The task is to find the strain along [100] under uniaxial stress at which the mean nearest-neighbour distance of Si2N2O (Cmc2_1) reaches 1.6631 Å, within 0.0005 Å. PET-MAD-S 1.6 calculations in UPET provide the answer. We can run calculations only at -1, 0, +1 and +2 %.

The first run, at -1 %, gives 1.6597 Å. The current result is too low, and stretching a crystal usually moves its atoms apart. The search therefore tries 0 % next and obtains 1.6628 Å. The result lies within the tolerance, which ends the search after two runs.